Finding the biaxial strain in the (10-10) plane that gives Ga2TeS (R-3m) the wanted in-plane stress

The goal is an in-plane stress of 0.454 GPa for Ga2TeS (R-3m), within 0.100 GPa. We change the biaxial strain in the (10-10) plane and calculate the in-plane stress with LDA, using SIESTA. Pick the setting from this list: -1, -0.5, +0.5 and +1 %. Other values cannot be run.

We start at -0.5 %. The result is -0.500 GPa. With +1 % we get 0.992 GPa. We chose this setting because the last value was too low and more stretching needs more tensile stress.

From the last two runs, a straight line points to about +0.46 %. We use +0.5 %, the nearest available setting. The result is 0.508 GPa. The result is within the tolerance. The search is done.